Target: a volume per atom of 22.32 Å³ (tolerance 0.09 Å³) for Na2S (antifluorite), to be reached by adjusting the biaxial strain in the (110) plane. Method PBEsol, code VASP 6.6.1. Runs are possible at -3, -1.5, 0, +1.5 and +3 % only.

The search begins at 0 %, which gives 22.81 Å³. The result so far is too high, and stretching a crystal usually gives it more volume. This points to −3 %. Result: 21.89 Å³. A linear estimate from the last two runs puts the target near −1.6 %. The next run is at −1.5 %, the closest setting available, and gives 22.35 Å³. This is within the tolerance, and the search ends after three runs.